Which biaxial strain in the (001) plane gives Ba3Zr2HfO9 (Cmmm) the in-plane stress we want?

Using PBE in VASP, I look for the biaxial strain in the (001) plane at which the in-plane stress of Ba3Zr2HfO9 (Cmmm) equals -3.7 GPa, within 0.3 GPa. I can only run the calculations at -1, -0.5, +0.5 and +1 %, so the answer must be picked from these settings.

My first run, at +0.5 %, gives 1.6 GPa. The current result is too high. I use the fact that more stretching needs more tensile stress to choose the side, and run -0.5 %. The result is -1.7 GPa. A straight line through the last two runs reaches the target at about -1.11 %. The nearest setting available is -1 %, and it gives -3.5 GPa. That is close enough to -3.7 GPa, and the search ends.

All runs from this section appear in the table below, in the same order as I made them.

| strain (%) | in-plane stress (GPa) |
|---|---|
| 0.5 | 1.6 |
| -0.5 | -1.7 |
| -1 | -3.5 |